For MnFe2Ni9 (Cmmm), the density depends on biaxial strain in the (100) plane. Which value gives 8.836 g/cm³, within 0.030 g/cm³? PET-OMat-S calculations in UPET 0.3.1 decide. The choice of settings is fixed. Calculations can be done at -1.5, 0, +1.5 and +3 %, and at no other values.

We start at 0 %. The result is 8.658 g/cm³.

We know that stretching a crystal usually lowers its density. The current value is too low. This points to -1.5 % as the next setting. The result is 8.842 g/cm³.

That is close enough to 8.836 g/cm³. The search stops after two runs.

For exactly 8.836 g/cm³, interpolation between runs gives about -1.45 %.